# Tuning the bulk modulus of InAs (zinc blende) by share of In replaced by B

This search looks for the share of In replaced by B at which InAs (zinc blende) has a bulk modulus of 133.6 GPa, within 4.0 GPa. Each run uses PET-OMAD-S in UPET. Runs are available only at 0, 25, 50, 75 and 100 %.

The search starts at 0 %. The result is 54.2 GPa.

The starting setting was the most extreme one available. Its value fell short of the target. Settings on the far side do not exist, so the search moved the other way. With 25 %, the value is 66.8 GPa.

The value moved toward the target but fell short. So the next run goes further, to 75 %. It gives 102.6 GPa.

The result is closer but not yet there. A run further on, at 100 %, gives 133.8 GPa.

This is within the tolerance of the target, so the search stops.

The table below lists all runs described above, in the order in which they were made.

| share replaced (%) | bulk modulus (GPa) |
|---|---|
| 0 | 54.2 |
| 25 | 66.8 |
| 75 | 102.6 |
| 100 | 133.8 |